Target: a formation energy of −0.3571 eV/atom, within 0.0300 eV/atom, among 11 crystals that contain molybdenum. Method: PBE in the unnamed plane-wave code, one candidate per run.

For every candidate, the mean atomic mass is known in advance:

```
candidate          mean atomic mass (u)
AlCo8Mo3 (R3m)                    65.52
Hf2TiMoSi4 (Pmm2)                 76.64
Mo5Ge3 (P6_3/mcm)                 87.20
Ru3Mo (P6_3/mmc)                  99.79
Au7Mo (Im-3m)                    184.34
TaWMo2CN3 (P3m1)                  76.34
TaMoCN (P3m1)                     75.73
Ta2InMo (Heusler)                143.17
WMoC (I-4m2)                      97.27
HfTi2MoSi4 (Pmmm)                 60.31
TiMo (Cmmm)                       71.91
```

For crystals that contain molybdenum, earlier results suggest that the mean atomic mass and the formation energy mostly rise together. Candidates with a higher mean atomic mass are therefore expected to have a higher formation energy.

AlCo8Mo3 is calculated first, and its formation energy is −0.0174 eV/atom. The result lies above the target, which points to a lower mean atomic mass. The next candidate is HfTi2MoSi4, with 60.31 u, and it gives −0.3840 eV/atom. With this the search is complete. This crystal meets the target of −0.3571 eV/atom within the tolerance.